The task is to find the pressure at which Co3NiSi8 (R-3m) has a lattice parameter c of 37.227 Å. A deviation of 0.060 Å is allowed. Each run uses PBE in Quantum ESPRESSO 7.5. The calculations can be done only at 0, 5, 10 and 20 GPa.

A first run at 10 GPa gives 36.621 Å. The result so far is too low. We know that pressure usually shortens the lattice parameters. So the next run uses 5 GPa. It gives 36.912 Å. A straight line through the last two runs reaches the target at about -0.4 GPa. The nearest available setting is 0 GPa. It gives 37.257 Å. The result agrees with 37.227 Å within the tolerance. The search ends after three runs.